Locating a crystal with a set mean nearest-neighbour distance among crystals that contain gallium

Which of 11 crystals that contain gallium has a mean nearest-neighbour distance of 2.646 Å, within 0.030 Å? Candidates are run in turn with SevenNet-l3i5 in SevenNet.

For guidance, the mean atomic mass of each candidate is known and tabulated here.

```
candidate   structure  mean atomic mass (u)
YAl2GaO6          R32                 30.86
ZnAlGaO4          R3m                 32.30
YGaO3             R3c                 41.33
AlGaIn2Sb4      P-4m2                101.67
GaBiO3            R3c                 65.34
ScAlGa2O6          Cm                 30.74
Y3Al4GaO12         R3                 31.82
Ga5AsP4            Cm                 54.74
ZnGa2Te4          I-4                102.18
Mn2GaNiN       P4/mmm                 50.46
TiZnGaIr        F-43m                 93.80
```

Among crystals that contain gallium, a higher mean atomic mass has mostly gone with a larger mean nearest-neighbour distance in earlier results, and the search uses this to choose the next candidate. The search begins with Mn2GaNiN, for which the result is 2.048 Å. The result is too low. AlGaIn2Sb4, with a higher mean atomic mass (101.67 u), follows and gives 2.746 Å. A straight line through the last two results puts the target at a mean atomic mass of about 94.33 u. Of the remaining candidates, TiZnGaIr (93.80 u) is nearest. It gives 2.663 Å. This is the crystal that was looked for, and the search ends.